Lattice parameter c of Ga6In2Te3Se5 (P3m1) as a function of pressure

This search varies the pressure for Ga6In2Te3Se5 (P3m1). The target is a lattice parameter c of 32.12 Å, give or take 0.05 Å. The calculations use PBE+D3(BJ) in VASP. Calculations can be done for 0, 0.5, 1 and 2 GPa and for no other setting.

We start at 0 GPa. The result is 32.70 Å. So far the result is too high. Since pressure usually shortens the lattice parameters, the next run uses 1 GPa. The result is 32.11 Å. This is close enough to the target of 32.12 Å. The search is complete.